Here the search runs over crystals, not settings: 13 crystals that contain iridium, each calculated in turn with PBE in CP2K, until one has a formation energy of −0.52 eV/atom within 0.05 eV/atom. The mean atomic mass of every candidate is already known:

\begin{tabular}{lrr}
\hline
candidate & structure & mean atomic mass (u) \\
\hline
AgIr3 & P4/mmm & 171 \\
Ca2Ir2S5O & Amm2 & 64 \\
CoPtIr2Si4 & Pm & 94 \\
Ta2IrRuO8 & Cmmm & 65 \\
LuYIr6BC3 & P-6m2 & 122 \\
CoIrGe2 & P2\_1 & 99 \\
NiIrRu2 & P3m1 & 113 \\
PtIr3Ge4 & Pm & 133 \\
NiCu3Ir4 & P2 & 127 \\
Pd2PtIrSi4 & Pm & 89 \\
Al4PdIr & P4/mmm & 68 \\
IrTeSe & Cm & 133 \\
PdIr3SiGe3 & Pm & 116 \\
\hline
\end{tabular}

We can use a trend from earlier results: in crystals that contain iridium, a higher mean atomic mass usually comes with a higher formation energy.

We start with IrTeSe. Its formation energy comes out as −0.20 eV/atom. The result is above the target, so we move to a lower mean atomic mass. The crystal PdIr3SiGe3, at 116 u, gives −0.39 eV/atom. Fitting a straight line to the last two points suggests a mean atomic mass of about 104 u. The candidate closest to that is CoIrGe2 (99 u): −0.08 eV/atom. Against the rule of thumb, CoIrGe2 took us away from the target. The mean atomic mass alone does not decide the result, so the search goes on. To come down, we choose Al4PdIr, whose mean atomic mass is lower, at 68 u. Its result is −0.53 eV/atom. That matches −0.52 eV/atom closely enough, and we have found our crystal.